The question is which of 14 crystals of two elements reaches a density of 3.1 g/cm³ to within 0.5 g/cm³. Candidates are calculated one after another with PBEsol+D4 in GPAW.

The mean atomic mass of each candidate is already known and is listed below.

```
candidate	mean atomic mass (u)
NbRh (P4/mmm)	97.9
TiO (WC type)	31.9
MgO2 (R-3m)	18.8
Cu3Pd (Cu3Au type)	74.3
Ti3Al (P-6m2)	42.6
TaN (rock salt)	97.5
Na2S (antifluorite)	26.0
Nb3In (Pm-3n)	98.4
Ti3Nb (Cu3Au type)	59.1
InRh (CsCl type)	108.9
Ag3Au (Cu3Au type)	130.1
WMo (Cmmm)	139.9
ZnS (wurtzite)	48.7
TaRu (CsCl type)	141.0
```

The choice is guided by earlier results for crystals of two elements: in most of them, a higher mean atomic mass is accompanied by a higher density.

The calculation of Cu3Pd, as first candidate, yields 10.2 g/cm³. Too high. Moving to a lower mean atomic mass, the search takes MgO2, whose mean atomic mass is 18.8 u, and obtains 3.1 g/cm³. This is the crystal that was sought, and the search ends.